# Screening crystals of space group P4/mbm for a crystal with a given transverse speed of sound

Suppose we need a crystal with a transverse speed of sound of 3.92 km/s, within 0.10 km/s, from a set of 14 crystals of space group P4/mbm. Calculations with PBEsol in the unnamed plane-wave code are done for one candidate after another.

For each candidate the mean nearest-neighbour distance is already known from earlier calculations. These values are collected below.

<table>
<tr><th>candidate</th><th>mean nearest-neighbour distance (Å)</th></tr>
<tr><td>Th3Al2</td><td>3.0017</td></tr>
<tr><td>Cr3B2</td><td>2.0353</td></tr>
<tr><td>Zr2NbSi2</td><td>2.5779</td></tr>
<tr><td>LuB2C2</td><td>1.7296</td></tr>
<tr><td>Ti2PtSi2</td><td>2.4407</td></tr>
<tr><td>Th3Pb2</td><td>3.1865</td></tr>
<tr><td>Zr2TaSi2</td><td>2.5762</td></tr>
<tr><td>Hf2TaSi2</td><td>2.5575</td></tr>
<tr><td>BaSe3</td><td>2.8332</td></tr>
<tr><td>YB2C2</td><td>1.7459</td></tr>
<tr><td>Ti2TaSi2</td><td>2.4914</td></tr>
<tr><td>TiNb2Si2</td><td>2.5049</td></tr>
<tr><td>Ti2RuSi2</td><td>2.4444</td></tr>
<tr><td>Ti2WSi2</td><td>2.4583</td></tr>
</table>

For crystals of space group P4/mbm, a larger mean nearest-neighbour distance mostly goes with a lower transverse speed of sound, as earlier results show. We use this to choose among the candidates.

Starting with Ti2RuSi2, we obtain 4.27 km/s. This is too high, so we turn to a crystal with a larger mean nearest-neighbour distance: Zr2NbSi2, with 2.5779 Å. It gives 4.18 km/s. Following a straight line through the previous two results leads to a mean nearest-neighbour distance of about 2.9636 Å, so the next candidate is Th3Al2, at 3.0017 Å. It gives 1.99 km/s. The value lies below the target, so the next candidate should have a smaller mean nearest-neighbour distance. We choose BaSe3 (2.8332 Å) and obtain 2.23 km/s. Here the search comes to an end without success. According to the guiding rule and the values computed so far, the wanted crystal should have a mean nearest-neighbour distance from 2.5779 Å to 2.8332 Å, but no untried candidate lies in that range. The nearest result was that of Zr2NbSi2, 4.18 km/s.